## Selecting from crystals of space group Pm-3 by transverse speed of sound

Which of 12 crystals of space group Pm-3 has a transverse speed of sound of 1.5 km/s, to within 0.1 km/s? We calculate the transverse speed of sound with SevenNet-l3i5 in SevenNet, one candidate at a time.

We start from values of mean nearest-neighbour distance that were already calculated for every candidate:

```
candidate	mean nearest-neighbour distance (Å)
Ta6HgSn	2.727
Ta6AlSi	2.654
Mn6FeNi	2.279
FeNiW6	2.539
V6InSn	2.532
AlInMo6	2.533
V6AlP	2.387
V6FeAu	2.409
Mn6AlIn	2.288
V6NiSi	2.393
Nb6InPt	2.668
V6FePt	2.400
```

A useful guide comes from earlier results for crystals of space group Pm-3. Those with a larger mean nearest-neighbour distance mostly have a lower transverse speed of sound, so we pick candidates with this in mind.

The first candidate is Nb6InPt, and its transverse speed of sound comes out as 2.2 km/s. The value lies above the target. Moving to a larger mean nearest-neighbour distance, we calculate Ta6HgSn, whose mean nearest-neighbour distance is 2.727 Å, and get 1.5 km/s. This is the crystal we were looking for, and the search ends here after two runs.